Picking a crystal with a given minimum direct gap from crystals of three elements

This search goes through 16 crystals of three elements to find one with a minimum direct gap of 1.502 eV, within 0.200 eV. The minimum direct gap is calculated for one candidate at a time, using r2SCAN+D3(BJ) in GPAW 26.7.0. We relaxed the structures with PBE+D3(BJ) first and then ran the calculations on them. Here are the candidates with their known mean atomic mass:

```
candidate,structure,mean atomic mass (u)
AuSbO2,P4mm,88
GaInTe2,P6_3mc,110
AlHO2,Pnma,15
AlPS4,I222,31
Ga3InSe4,P3m1,80
Al2SeS,P2_1/m,41
SnPbP2,R3m,97
AsH4F,Cmc2_1,16
MgIn2Se4,I-42d,81
Ga2TeSe,P-6m2,87
CdHgCl4,P-4m2,76
In4SeS3,P3m1,79
CdSn3O4,P4mm,67
HgICl,P-4m2,121
CuAsBr4,C2/m,76
LiH2N,P-42_1m,6
```

To choose among the candidates, we lean on earlier results for crystals of three elements. In those, a higher mean atomic mass mostly came with a smaller minimum direct gap.

We start with Al2SeS, which gives 2.010 eV. To bring the value down, we choose a crystal with a higher mean atomic mass, namely CdSn3O4 (67 u). The result is 1.393 eV. The result falls inside the tolerance, so this crystal is the one we were after.